Sought: a crystal among 8 crystals of four elements whose minimum direct gap is 2.57 eV, within 0.09 eV. The minimum direct gap is obtained with PBEsol+D3(BJ) in SIESTA 5.4.2, for one candidate at a time. The crystal structures had been relaxed with HSE06 before these calculations. The candidates are listed below together with their known mean atomic mass.

```
candidate   structure  mean atomic mass (u)
CuCSN          P6_3mc                 30.41
Ba2ZnAsN       P2_1/m                 85.79
Mg2AlAgS4       I-42m                 38.96
CdCu2SiTe4       Ama2                 97.25
Ba4BiPO          I4mm                115.04
Ba4BiPS          I4mm                117.33
Ba4BiPSe         I4mm                124.03
Zn4SiSn3P8         C2                 55.85
```

Earlier results for crystals of four elements show that those with a higher mean atomic mass mostly have a smaller minimum direct gap. This was used to guide the choice of candidates.

The search begins with Ba2ZnAsN, which gives 0.78 eV. The last value lies below the target. Moving to a lower mean atomic mass, CuCSN (30.41 u) is calculated, and 2.52 eV is obtained. The target of 2.57 eV is matched within the tolerance by this crystal, and the search was closed after two runs.